## Finding the biaxial strain in the (0001) plane at which AlB2N3 (P6_3mc) reaches a set minimum direct gap

The question is at which biaxial strain in the (0001) plane the minimum direct gap of AlB2N3 (P6_3mc) comes to 5.166 eV, within 0.010 eV. The runs use PBE in PySCF 2.15.1. Before these calculations, the structures had been relaxed with LDA. Only the settings -0.5, 0, +0.5 and +1 % can be computed.

Start at −0.5 %. The run gives 4.935 eV. The first run used a setting at one end of the range. Its value was too low. Only settings on one side remain. The next run uses 0 %. It gives 5.018 eV. Drawing a straight line through the last two results points to about +0.89 %. The next run is at +1 %, the nearest possible. It gives 5.170 eV. The target 5.166 eV is met within the tolerance. The search ends here.